**Finding the share of Sb replaced by As that gives Al2GaInSb4 (Pm) a chosen transverse speed of sound**

We seek the share of Sb replaced by As at which Al2GaInSb4 (Pm) has a transverse speed of sound of 2.56 km/s, to within 0.02 km/s, and determine it with PET-OMat-S calculations in UPET. Calculations are available only at the following settings: 0, 25, 50 and 75 %.

A first calculation at 25 % yields 2.38 km/s. The result falls short of the target. One run cannot show the direction, so we try 0 % as well and obtain 2.26 km/s.

The last step went the wrong way, so the next run is made on the other side, at 50 %. It gives 2.50 km/s. This is closer, but not yet close enough. Going further in the same direction, to 75 %, we obtain 2.60 km/s. Between the results for 50 % and 75 %, which are neighbours among the available settings, lies the target of 2.56 km/s. Neither result falls within the tolerance, so no setting satisfies the search. The nearer is 75 %, giving 2.60 km/s, and a straight line between the two results would reach the target at about 65 %.

The table below lists every run described above, in the order in which it was made.

```
share replaced (%)  transverse speed of sound (km/s)
25                                              2.38
0                                               2.26
50                                              2.50
75                                              2.60
```